### Screening crystals of space group Pmm2 that contain carbon for a chosen value of the maximum zone-centre phonon frequency without LO shift

The question here is which of 8 crystals of space group Pmm2 that contain carbon has a maximum zone-centre phonon frequency without LO shift of 614.3 cm⁻¹, within 7.0 cm⁻¹. The maximum zone-centre phonon frequency without LO shift is calculated for one candidate at a time with PBEsol in GPAW. Values of the mean nearest-neighbour distance, known from earlier calculations, are collected below for all candidates.

| candidate | mean nearest-neighbour distance (Å) |
|---|---|
| Si3SnC4 | 1.919 |
| Si3GeC4 | 1.898 |
| Si3PbC4 | 1.929 |
| GeSn2C | 2.236 |
| MgGeCS | 2.104 |
| ZnGeCS | 2.066 |
| CdGeCS | 2.118 |
| CaGeCS | 2.184 |

The choice of the next candidate draws on earlier results for crystals of space group Pmm2 that contain carbon: there, a larger mean nearest-neighbour distance mostly accompanies a lower maximum zone-centre phonon frequency without LO shift.

Starting with ZnGeCS, the calculation gives 719.8 cm⁻¹. With the value too high, GeSn2C follows, having a larger mean nearest-neighbour distance of 2.236 Å. It gives 613.0 cm⁻¹. Here the tolerance is met, and this crystal is the one that was looked for.